Which of these 14 crystals that contain molybdenum has a Debye temperature of 612.6 K, give or take 10.0 K? One candidate at a time, SevenNet-0 calculations in SevenNet answer that. For each candidate, the volume per atom is available from earlier calculations:

| candidate | structure | volume per atom (Å³) |
|---|---|---|
| HfTi2MoN4 | P4mm | 10.3 |
| MoSiO4 | Cmmm | 9.8 |
| NbRe2Mo | C2/m | 16.0 |
| VMo3Si4Ge4 | Imm2 | 14.3 |
| WMoN2 | Pmm2 | 10.4 |
| MoTeO6 | P4mm | 14.2 |
| Ta3WMo2 | Amm2 | 17.1 |
| Ti2MoGe2 | P4/mbm | 15.9 |
| CaMoSnO6 | P312 | 13.8 |
| NbPt2Mo5 | P-4m2 | 16.2 |
| Nb4WMo5 | P4/mmm | 16.9 |
| CrMoN2 | R-3m | 9.3 |
| WMoO6 | P2_1 | 14.5 |
| TiMoSi2Ge2 | F222 | 15.0 |

The choice is guided by a trend seen in earlier results for crystals that contain molybdenum: a larger volume per atom mostly goes with a lower Debye temperature.

1. For CaMoSnO6, the first candidate, the calculation gives 376.7 K.
2. The value falls short, so the choice falls on MoSiO4, which has a smaller volume per atom of 9.8 Å³. It gives 610.8 K.

This crystal matches 612.6 K within tolerance, which ends the search.